To identify a crystal with a volume per atom of 26.992 Å³ (tolerance 0.600 Å³) among 15 crystals that contain cadmium, r2SCAN calculations were run in VASP for one candidate at a time. Known values of the mean atomic mass for all candidates were as follows.

```
candidate	structure	mean atomic mass (u)
CdPb3Te2SeS	P1	137.5
Zn2CdO3	Cm	48.5
CdPbS2	P3m1	95.9
ZnCd2HgSe2S2	Aem2	89.1
CdSnAs2	Aem2	95.2
In2CdSe3S	P1	87.3
Cd5SnSeS5	Cm	76.7
CdAg	CsCl type	110.1
MgCd2HgS4	Cm	72.2
Cd7Te5SeS	Cm	109.7
ZnCd2Hg3Te6	P3m1	138.1
MgZnCd2S4	P3m1	55.3
CdCu2GeS4	P1	55.0
BaCdF4	R-3m	54.3
ZnCdSe2	R3m	83.9
```

For crystals that contain cadmium, previous results indicated that a higher mean atomic mass was mostly accompanied by a larger volume per atom. This trend was used to choose the next candidate.

1. The initial candidate, CdAg, gave a volume per atom of 18.741 Å³.
2. The next candidate, ZnCd2Hg3Te6, was chosen for its higher mean atomic mass of 138.1 u, because the previous value was too low. It gave 34.270 Å³.
3. The value was above the target. A crystal with a lower mean atomic mass, CdPb3Te2SeS at 137.5 u, was calculated next and yielded 29.660 Å³.

No further candidate was calculated. Taken together, the results and the search rule indicated mean atomic mass between 110.1 u and 137.5 u for the wanted crystal, yet no untried candidate had a value there. Of all the results, that of CdPb3Te2SeS came closest, with 29.660 Å³.